### Selection of crystals of space group P4/mmm that contain palladium by volume per atom

This memo describes a search among 11 crystals of space group P4/mmm that contain palladium for one with a volume per atom of 12.53 Å³, within 0.30 Å³. Candidates are calculated one by one with PBE in the unnamed code. For all candidates, the mean atomic mass is available in advance, as given in the following table.

\begin{tabular}{lr}
\hline
candidate & mean atomic mass (u) \\
\hline
Mn2NiPd & 68.75 \\
Mn2PdIr & 102.13 \\
Cs2PdBr4 & 98.84 \\
FePd & 81.13 \\
Ni3Pd & 70.62 \\
PdPt & 150.75 \\
CoNi6Pd & 64.69 \\
FeCoPd2 & 81.90 \\
Fe7Co4Pd3 & 67.56 \\
Mn2ZnPd & 70.42 \\
SrPd2As2 & 90.06 \\
\hline
\end{tabular}

Within crystals of space group P4/mmm that contain palladium, earlier results show a larger volume per atom for most of those with a higher mean atomic mass. This serves as a guide in choosing among the candidates.

The first candidate is Cs2PdBr4, whose volume per atom comes out as 44.81 Å³.

With the result too high, a candidate with a lower mean atomic mass is selected, namely CoNi6Pd at 64.69 u. It yields 11.51 Å³.

Drawing a straight line through the two most recent results gives a mean atomic mass of roughly 65.74 u. Among those left, Fe7Co4Pd3 (67.56 u) is nearest and yields 12.57 Å³.

This is the crystal that was sought, and the search ends.